Share of Os replaced by Ni as a route to a target volume per atom in AlOs (CsCl type)

The aim is to find the share of Os replaced by Ni at which AlOs (CsCl type) has a volume per atom of 11.79 Å³, within 0.08 Å³. Each run is a PET-OMAD-S calculation in UPET 0.3.1. The search is limited to the settings 0, 25, 50, 75 and 100 %, since runs are possible there and nowhere else.

Starting at 50 %, the calculation gives 12.64 Å³. The value lies above the target. Since the direction is not yet known, a second run follows at 75 %. It gives 12.24 Å³. That step went the right way, though not far enough. A run at 100 %, further in the same direction, gives 11.74 Å³. This is within the tolerance, and the search ends after three runs.

The runs above are gathered in one table, in the order of calculation.

\begin{tabular}{lr}
\hline
share replaced (\%) & volume per atom (Å³) \\
\hline
50 & 12.64 \\
75 & 12.24 \\
100 & 11.74 \\
\hline
\end{tabular}